# Selecting among crystals that contain magnesium by elastic constant C11

We look among 16 crystals that contain magnesium for one with an elastic constant C11 of 126.86 GPa, to within 5.00 GPa. Each candidate is calculated separately with PBE in SIESTA 5.4.2. The formation energies of the candidates, known from earlier calculations, are as follows:

| candidate | formation energy (eV/atom) |
|---|---|
| SrMgS2 (R-3m) | -1.86 |
| MgGeSbN (P3m1) | -0.17 |
| Mg2AsH (P4/mmm) | -0.41 |
| SrMg2Bi2 (P-3m1) | -0.62 |
| La2MgAu2Sn (P3m1) | -0.65 |
| Mg3Zn2CdSe6 (P3m1) | -0.95 |
| Mg3GaP (Pm-3m) | -0.02 |
| MgAu (CsCl type) | -0.63 |
| Sr2MgBiO6 (Fm-3m) | -1.96 |
| MgHfO3 (R32) | -3.26 |
| MgZn2CdO4 (P3m1) | -1.66 |
| MgSe (rock salt) | -1.31 |
| MgZnNF (P3m1) | -1.13 |
| MgAuSn (half-Heusler) | -0.40 |
| MgZnSe2 (R3m) | -0.97 |
| Mg3GaAs (Pm-3m) | 0.08 |

Earlier results for crystals that contain magnesium show that those with a higher formation energy mostly have a lower elastic constant C11. We use this to guide the choice of the next candidate.

First up is Mg2AsH, with a calculated elastic constant C11 of 112.94 GPa. To bring the value up toward the target, we try a lower formation energy. MgAu, at -0.63 eV/atom, gives 109.52 GPa. The rule of thumb failed for MgAu, whose result moved away from the target. Formation energy is only part of the picture, and the search goes on. Since the value is too low, the next choice is Mg3Zn2CdSe6, whose formation energy of -0.95 eV/atom is lower. It yields 76.56 GPa. Mg3Zn2CdSe6 went the wrong way, contrary to the rule of thumb. Clearly the formation energy does not decide everything here, and we carry on. Since the value is too low, the next choice is MgZn2CdO4, whose formation energy of -1.66 eV/atom is lower. It yields 167.77 GPa. The last two results, joined by a straight line, indicate a formation energy of about -1.34 eV/atom. The next candidate is therefore MgSe, whose formation energy of -1.31 eV/atom is closest, and the calculation gives 124.90 GPa. This is close enough to the target, and the search among the candidates ends here after five runs.